This section identifies a crystal among 14 crystals that contain lead whose minimum direct gap equals 2.75 eV within 0.07 eV. Each candidate is calculated in turn with rev-vdW-DF2 in Quantum ESPRESSO 7.5.

The table below lists the mean atomic mass, which we know in advance for all candidates.

| candidate | structure | mean atomic mass (u) |
|---|---|---|
| HgPbSeS | R3m | 129.7 |
| SnPb2TeSe2 | P3m1 | 136.4 |
| CdPbSe2 | P3m1 | 119.4 |
| SnPbSeS | P3m1 | 109.2 |
| SnPb3O4 | Pmm2 | 100.5 |
| CdPb2Br6 | P3m1 | 111.8 |
| MgPbSe2 | P3m1 | 97.4 |
| Pb2TeSe | P2_1/m | 155.2 |
| SrPbSbI | R3m | 135.9 |
| PbC2O4 | P-1 | 42.2 |
| MgPb3O4 | I4mm | 88.7 |
| CdPbSeS | R3m | 107.7 |
| SnPbO2 | Pma2 | 89.5 |
| MgPbS2 | P3m1 | 73.9 |

The choice of candidates follows a trend seen in earlier results for crystals that contain lead. In these, a higher mean atomic mass usually comes with a smaller minimum direct gap. The search begins with SnPb2TeSe2, which yields 0.23 eV. This is too low, so we turn to a crystal with a lower mean atomic mass: PbC2O4, with a mean atomic mass of 42.2 u, gives 2.75 eV. The crystal thus meets the target of 2.75 eV, and no further candidate is needed.